The aim is to find the biaxial strain in the (001) plane at which GaAl3N4 (Cm) has a mean nearest-neighbour distance of 1.8840 Å, within 0.0010 Å. The runs were made with PBEsol in VASP. Runs are possible at -2.25, -1.5, -0.75 and 0 %, and not at any setting in between.

Starting at 0 %, the calculation gives 1.8976 Å.

Here the value is too high, and stretching a crystal usually moves its atoms apart. This points to −1.5 % as the next setting, which yields 1.8844 Å.

Since this falls within the tolerance, the search is complete after two runs.